Which of 10 crystals that contain phosphorus has an elastic constant C13 of 27.65 GPa, within 2.00 GPa? We calculate the elastic constant C13 with SevenNet-0 in SevenNet 0.13.0, one candidate at a time.

For each candidate, the mean nearest-neighbour distance is available from earlier calculations:

| candidate | mean nearest-neighbour distance (Å) |
|---|---|
| AlGa2PN2 (I-4m2) | 2.042 |
| AlGa2P3 (P3m1) | 2.383 |
| InBPN (P3m1) | 1.814 |
| GaIn4As2P3 (I-4m2) | 2.557 |
| In2SbP (R3m) | 2.653 |
| InCo4P (P-6m2) | 2.366 |
| Al7As6P (R3m) | 2.455 |
| GaIn4AsP4 (R3m) | 2.525 |
| Al2SbP (P-4m2) | 2.468 |
| Al3InSb2P2 (R3m) | 2.495 |

Earlier results for crystals that contain phosphorus show that those with a larger mean nearest-neighbour distance mostly have a lower elastic constant C13, and we use this to guide the choice. The first candidate is Al3InSb2P2, and its elastic constant C13 comes out as 33.64 GPa. Because the last result is too high, the next choice is GaIn4As2P3, a crystal with a larger mean nearest-neighbour distance (2.557 Å). It gives 39.86 GPa. With GaIn4As2P3, the result moved the wrong way. The rule of thumb is only a rough guide, and the mean nearest-neighbour distance is not all that matters. We carry on. Because the last result is too high, the next choice is In2SbP, a crystal with a larger mean nearest-neighbour distance (2.653 Å). It gives 29.05 GPa. This meets the target: In2SbP has 29.05 GPa, found in three runs.